We look for the biaxial strain in its plane at which the minimum direct gap of PbPS3 (single layer) equals 1.70 eV, allowing a tolerance of 0.02 eV. The answer comes from calculations with PBE in VASP 6.6.1. Calculations are available only at the following settings: 0, +1, +2 and +4 %.

The search starts at +2 %, and the value there is 1.96 eV. Since the result is too high and a single run gives no direction, the next calculation is at 0 %. The result is 2.17 eV. A straight line through the last two runs reaches the target at about +4.5 %. The nearest available setting is +4 %, which gives 1.70 eV. The value is within the tolerance, which completes the search after three runs.